Screening of crystals that contain manganese for a target density

The task was to find which of 11 crystals that contain manganese had a density of 7.93 g/cm³, within 0.20 g/cm³. The density was calculated with SevenNet-0 in SevenNet for one candidate at a time.

The known mean atomic mass of the candidates is listed in the next table.

```
candidate   structure  mean atomic mass (u)
TiMnCo4Sn2     P4/nmm                 71.99
MnFeBi2O6      P4/mmm                 62.47
CaMnSe2      I4_1/amd                 63.24
Mn3Ga2Fe3        Amm2                 58.97
MnCoSn2          Imm2                 87.82
MnCoNi5Cu        Pmmm                 58.86
MnNi2Sb       Heusler                 73.52
MnCoB              Cm                 41.56
MnCoNiPt         Imma                 91.91
NbMnFe4        P6_3mc                 61.87
MnAl2O4        spinel                 24.70
```

Among crystals that contain manganese, a higher mean atomic mass had mostly come with a higher density in earlier results, so this trend was followed when picking candidates. The first candidate was MnAl2O4, with a calculated density of 4.01 g/cm³. This was too low, so a crystal with a higher mean atomic mass was chosen next: MnCoNi5Cu, whose mean atomic mass was 58.86 u. It gave 8.81 g/cm³. Since the result was above the target, I moved to a lower mean atomic mass and took MnCoB (41.56 u). This gave 7.73 g/cm³. This crystal was therefore the one sought, found after three runs.